The strain along [1-100] under uniaxial stress at which Zn2CdTe3 (P3m1) reaches the target uniaxial stress

At which strain along [1-100] under uniaxial stress does the uniaxial stress of Zn2CdTe3 (P3m1) reach 0.99 GPa, within 0.10 GPa? Calculations with PET-MAD-S 1.6 in UPET 0.3.1 are used to find out. No setting other than -2, -1, +1 and +2 % is available for a run.

The first run, at −1 %, gives −0.51 GPa.
The current result is too low, and more stretching needs more tensile stress. This points to +1 % as the next setting. The run there gives 0.56 GPa.
A linear estimate from the last two results puts the target near +1.8 %. The closest setting available, +2 %, gives 1.06 GPa.
With the target at 0.99 GPa, the result falls within the tolerance. The search therefore stops.